### The density of crystals of space group P6_3/mmc: a screening for a specified value

Among 11 crystals of space group P6_3/mmc, a crystal with a density of 6.0 g/cm³, within 0.5 g/cm³, is sought. Candidates are calculated one after another with PBE, using VASP. The mean atomic mass is already known for each candidate and is listed in the following table.

| candidate | mean atomic mass (u) |
|---|---|
| Hf3Ti | 145.8 |
| CaC | 26.0 |
| SiC2 | 17.4 |
| W3Cl | 146.7 |
| Ba3Au | 152.2 |
| ZrTa3 | 158.5 |
| CaH | 20.5 |
| BeCdO2 | 38.4 |
| CsVH3 | 37.4 |
| LiSnH3 | 25.7 |
| Pt2B | 133.7 |

Among crystals of space group P6_3/mmc, earlier results indicate that a higher mean atomic mass mostly goes with a higher density. The search uses this as a guide.

For SiC2, the first candidate, the result is 3.4 g/cm³. To bring the result up, a candidate with a higher mean atomic mass is needed. The next calculation is for BeCdO2, with a mean atomic mass of 38.4 u, and gives 5.9 g/cm³. The result matches the target of 6.0 g/cm³ within the tolerance, so this crystal is the one sought, found after two runs.